# On the pressure needed for a given lattice parameter b in Sc2TaNbO8 (Pnc2)

At which pressure does the lattice parameter b of Sc2TaNbO8 (Pnc2) reach 4.4900 Å, within 0.0070 Å? Calculations with MACE-MPA-0 in MACE answer this. Runs could be performed at 0, 4, 8, 12 and 16 GPa and at no other settings.

To begin with, a run at 0 GPa gives 4.6017 Å.

Here the value was too high, and pressure usually shortens the lattice parameters. The next setting chosen on that basis was 8 GPa, giving 4.5276 Å.

A straight line through the last two runs reaches the target at about 12.1 GPa. The nearest available setting is 12 GPa, which gives 4.4935 Å.

The result falls within the tolerance, which concluded the search.